This section finds, by PBE calculations in VASP, the biaxial strain in the (001) plane at which the Fermi velocity of MnGa (P4/mmm) comes within 0.009 ×10⁵ m/s of 5.050 ×10⁵ m/s. Calculations are available only at 0, +0.5, +1 and +1.5 %.

The search begins at 0 % with a result of 5.171 ×10⁵ m/s. Run 1 was placed at a boundary setting and returned a value above the target. All remaining candidates lie on one side of it. The next run, at +1 %, returned 5.052 ×10⁵ m/s. This satisfies the tolerance for the target value 5.050 ×10⁵ m/s, and the search ends after two runs.